Calculations with SevenNet-l3i5+D3(BJ) in SevenNet are used to find the biaxial strain in the (001) plane at which the mean nearest-neighbour distance of LuScBr2O2 (P4mm) comes to 2.393 Å, within 0.002 Å. The available runs cover -3.6, -2.4, -1.2 and 0 % and nothing in between.

We start at 0 % and obtain 2.432 Å.

The value so far is too high. Since stretching a crystal usually moves its atoms apart, the next setting to try is -1.2 %, which gives 2.418 Å.

A linear estimate based on the last two runs lands at about -3.3 %, so the next run uses -3.6 %, the nearest available setting. It gives 2.392 Å.

With the target reached within the tolerance, no further runs are needed. In total the search took three runs.

The following table collects each run described so far, from first to last.

```
strain (%)  mean nearest-neighbour distance (Å)
0                                         2.432
-1.2                                      2.418
-3.6                                      2.392
```